Setting the lattice parameter a of MgH2 (rutile) by pressure

Calculations with PW91 in VASP are used to locate the pressure at which the lattice parameter a of MgH2 (rutile) equals 4.415 Å to within 0.010 Å. Runs are available only at 0, 2.5, 5 and 7.5 GPa.

A first calculation at 0 GPa yields 4.499 Å. Because pressure usually shortens the lattice parameters, a value that is too high calls for a move toward 5 GPa. That run gives 4.346 Å.

A linear estimate from the last two runs puts the target near 2.7 GPa. The closest setting available is 2.5 GPa, and it yields 4.416 Å. This is within the tolerance, and the search ends.